The search determines the biaxial strain in the (001) plane at which the maximum zone-centre phonon frequency without LO shift of AlAs (zinc blende) reaches 358 cm⁻¹ to within 1 cm⁻¹, using PBEsol calculations in CP2K 2026.2. The runs are restricted to -1, -0.5, 0, +0.5 and +1 %.

Run one, at 0 %, gives 352 cm⁻¹. The value is too low, and one run does not show which way to go, so −1 % is tried next: 358 cm⁻¹. The target of 358 cm⁻¹ is thus met within the tolerance.